Among 14 films with (11-20) faces, I looked for one with an electron affinity of 2.07 eV within 0.09 eV, calculating the electron affinity with PBE0@PBE in GPAW for one candidate at a time. I took the crystal structures from earlier relaxations performed with PBE.

Earlier calculations provide the band gap for each of the candidates. These values are collected in the table below.

```
candidate            crystal structure                     film  band gap (eV)
SiC(11-20)                    wurtzite          7.7 Å, H-capped           4.74
BaMg2P2(11-20)                   P-3m1                   13.2 Å           2.77
Zn2TeSe(11-20)                     R3m                    8.4 Å           3.20
AlBN2(11-20)                      P3m1                    7.1 Å           4.02
SrPbCl4(11-20)                    R-3m                   10.0 Å           5.98
AlH3(11-20)                       R-3c                    4.5 Å           4.83
ZrCdSeC(11-20)                    P3m1                    6.0 Å           2.43
Sr3Ca2PbCl12(11-20)                  –   8 Å, Ca at the surface           6.05
MgSiN2(11-20)                     P3m1                    4.7 Å           3.52
Al2SbP(11-20)                      R3m                    8.3 Å           2.16
GeTe(11-20)                          –  13 Å, Ge at the surface           1.62
NaLaSeO(11-20)                     R3m                   16.0 Å           3.25
HfAlN2F(11-20)                   P-6m2                    6.6 Å           1.93
CsMgCl3(11-20)                       –   7 Å, Cl at the surface           6.74
```

The choice of candidates was guided by earlier results for films with (11-20) faces, in which a larger band gap was mostly accompanied by a smaller electron affinity. I started the search with CsMgCl3(11-20), whose electron affinity came out as 1.45 eV. Since the result is below the target, the next candidate was SrPbCl4(11-20), with a smaller band gap of 5.98 eV. This gave 2.09 eV. This crystal is therefore the one I was looking for.